## Finding the share of Te replaced by S at which Bi2Te3 (single layer) reaches a given lattice parameter a

Which share of Te replaced by S gives Bi2Te3 (single layer) a lattice parameter a of 4.100 Å, within 0.020 Å? Runs with PBEsol in SIESTA 5.4.2 settle the question. Calculations are available only at the following settings: 0, 33.3, 50, 83.3 and 100 %.

At 33.3 %, the first run yields 4.264 Å. This is too high, and one run does not show which way to go. A second run at 50 % gives 4.195 Å. Drawing a straight line through the last two results puts the target near 73 %. At 83.3 %, the nearest setting, the value is 4.090 Å. The value falls inside the tolerance around the target, 4.100 Å, and the search ends.